Which of 11 crystals that contain selenium has a mean nearest-neighbour distance of 2.67 Å, give or take 0.02 Å? To answer this, we calculate the mean nearest-neighbour distance of one candidate after another, using r2SCAN in VASP. To guide the choice, the table below lists the mean atomic mass of each candidate, which is already known.

| candidate | structure | mean atomic mass (u) |
|---|---|---|
| BaCu2Se2 | I4/mmm | 84.5 |
| Ca3Te2Se | P-6m2 | 75.7 |
| ZrSnSe4 | Imma | 87.6 |
| Zn4Te2SeS | P-42m | 78.5 |
| Bi2SbSe3 | P-3m1 | 129.4 |
| P2Se5 | Fdd2 | 65.3 |
| Ba2MgWSe6 | Fm-3m | 95.7 |
| LaAgSe2 | P2_12_12_1 | 101.2 |
| VCu3Se4 | I-43m | 69.7 |
| Mg5Te3Se2 | Cm | 66.2 |
| MgZnCd2Se4 | P1 | 78.8 |

Earlier results for crystals that contain selenium show that those with a higher mean atomic mass mostly have a larger mean nearest-neighbour distance, and we use this to guide the choice of candidates.

Our first choice is Ca3Te2Se. Its mean nearest-neighbour distance is 3.11 Å. Too high. A crystal with a lower mean atomic mass should bring us closer, so we try Mg5Te3Se2 with 66.2 u, which gives 2.66 Å. This is the crystal we wanted, found after two runs.